The task is to find the strain along [111] under uniaxial stress at which CaSO4 (F-43m) has a uniaxial stress of -0.268 GPa, to within 0.050 GPa. Calculations with PBE, run in the unnamed code, are used for this. Only the settings -2, -1, +1 and +2 % can be computed.

At +1 %, the starting point, the result is 0.259 GPa.

Result so far: too high. Physical basis for the next step: more stretching needs more tensile stress. Next setting: -2 %, giving -0.464 GPa.

A straight line through the last two runs reaches the target at about -1.2 %. The nearest available setting is -1 %, which gives -0.240 GPa.

This is within the tolerance, so the search ends.

The table that follows summarizes every run above, ordered as performed.

| strain (%) | uniaxial stress (GPa) |
|---|---|
| 1 | 0.259 |
| -2 | -0.464 |
| -1 | -0.240 |